### Finding the share of O replaced by Se that gives ZnO (P4_2/mnm) a target lattice parameter c

The question addressed here is what share of O replaced by Se gives ZnO (P4_2/mnm) a lattice parameter c of 3.6327 Å, to within 0.0400 Å. Each step is a calculation with PBE, carried out in SIESTA 5.4.2. The available settings are limited to 0, 25, 50, 75 and 100 %.

At 0 %, the starting point, the result is 3.2598 Å. An undershoot at the very first run, which used the outermost setting, leaves a single direction open. Moving one step in that direction, to 50 %, gives 3.6379 Å. The value is accepted, being within the tolerance, and the search ends.